The question is at which pressure the density of states near the Fermi level of LiNiSO (R3m) reaches 0.52 states/eV per atom, within 0.01 states/eV per atom. I answered it with calculations using PBE in SIESTA. The available runs are at 0, 4, 8 and 16 GPa, and computing at any other setting was not possible.

A first run at 0 GPa yields 0.64 states/eV per atom. With the first run at the end of the range already too high, the search could only move one way. Running 4 GPa gave 0.60 states/eV per atom. Continuing in the same direction to 8 GPa gives 0.56 states/eV per atom. Right direction, not far enough. Going further to 16 GPa gives 0.51 states/eV per atom. That matches 0.52 states/eV per atom within tolerance, so the search is done. Exactly 0.52 states/eV per atom would fall at about 14.40 GPa, interpolated between the runs.

All runs in one place, in the order they were done:

| pressure (GPa) | DOS within 0.2 eV of the Fermi level (states/eV per atom) |
|---|---|
| 0 | 0.64 |
| 4 | 0.60 |
| 8 | 0.56 |
| 16 | 0.51 |